# Searching crystals that contain sulfur for a target minimum direct gap

We look for a crystal with a minimum direct gap of 1.272 eV, give or take 0.100 eV, among 13 crystals that contain sulfur. The minimum direct gap is computed for one candidate after another, with HSE06@PBE in GPAW. Before these calculations, all structures were relaxed with PBE.

The mean atomic mass of each candidate is known beforehand and is shown below.

| candidate | mean atomic mass (u) |
|---|---|
| Au2SiS3 (Cc) | 86 |
| Ag6TeSBr2 (C2) | 97 |
| Zn4SeS3 (Cm) | 55 |
| Zn2BeTeS2 (Imm2) | 55 |
| CsLiH4SO5 (Cm) | 21 |
| MgZn2S3 (Pmm2) | 42 |
| CaBeS4 (P2_1/c) | 30 |
| ZnCd2S3 (I-4m2) | 64 |
| La4S3N2 (Pnnm) | 76 |
| La2SO2 (P-3m1) | 68 |
| Na2LaLuS4 (C2/m) | 61 |
| Cd2HgS3 (P6_3mc) | 87 |
| HfSn3S8 (R-3m) | 66 |

In earlier results for crystals that contain sulfur, the ones whose mean atomic mass is higher mostly have a minimum direct gap that is smaller, so the mean atomic mass is a useful guide here.

To start, we calculate CaBeS4 and get 3.163 eV. Being too high, this points towards a higher mean atomic mass. The candidate Na2LaLuS4, with a mean atomic mass of 61 u, gives 3.513 eV. The step to Na2LaLuS4 went against expectations and away from the target. The mean atomic mass alone does not decide the outcome, and we continue from here. Being too high, this points towards a higher mean atomic mass. The candidate Ag6TeSBr2, with a mean atomic mass of 97 u, gives 1.292 eV. This crystal meets the requirement, which finishes the search after three runs.